# Selection by maximum zone-centre phonon frequency without LO shift among crystals of space group P3m1

The task is to find which of 11 crystals of space group P3m1 has a maximum zone-centre phonon frequency without LO shift of 361 cm⁻¹, within 20 cm⁻¹. The maximum zone-centre phonon frequency without LO shift is calculated for one candidate at a time with PBEsol in the unnamed code. The table below lists the bulk modulus of the candidates, taken from previous calculations.

```
candidate,bulk modulus (GPa)
Y2GaN3,123.1
Cd5HgTe6,41.2
HfMoCN,297.6
AlGaInSb3,48.6
Ga6As5P,71.7
Al2Cu3Ag,126.8
BeCd5Se3S3,58.8
Nb4MoCN4,334.6
Al6Sb2AsP3,70.0
Al2GaBiAs2,57.9
TaV2CN2,331.3
```

Previous results for crystals of space group P3m1 point to a common tendency, namely that a higher bulk modulus mostly accompanies a higher maximum zone-centre phonon frequency without LO shift. This informs the choice.

1. The search began with HfMoCN. Its maximum zone-centre phonon frequency without LO shift came out as 717 cm⁻¹.
2. As the value is too high, the search moved to a lower bulk modulus, choosing Ga6As5P (71.7 GPa). The calculation gave 358 cm⁻¹.

The result matches the target of 361 cm⁻¹, so this is the crystal that was looked for. The search took two runs.